The task is to find the share of Si replaced by Ge that brings the band gap of Si2As2O (Cmc2_1) to 1.311 eV, within 0.030 eV. Each run is a calculation with HSE06 in VASP. A prior relaxation with PBEsol provided the crystal structures. Calculations are available only at the following settings: 0, 25, 50, 75 and 100 %.

The first run, at 25 %, gives 1.394 eV.

This is too high. One run does not show which way to go. A second run is therefore made at 0 %. It gives 1.722 eV.

The result moved further from the target. The next setting, 50 %, lies on the other side. There the value is 1.299 eV.

This is within the tolerance. No further run is needed.

If we interpolate between the runs, exactly 1.311 eV corresponds to about 46.8 %.